We want the share of Zr replaced by Hf at which Zr3SiO8 (P-43m) has a density of 8.86 g/cm³, give or take 0.20 g/cm³. I used PBEsol in VASP 6.6.1 to find it. The settings available to me are 0, 16.7, 50, 83.3 and 100 %, and nothing in between.

The first run, at 16.7 %, gives 6.27 g/cm³. That lies below the target. A second run at 0 % was needed to find the direction. It gives 5.67 g/cm³. The linear estimate from the last two runs is about 89 %. I used 83.3 %, the closest setting, and got 8.73 g/cm³. That result meets the target within the tolerance. No further runs are needed.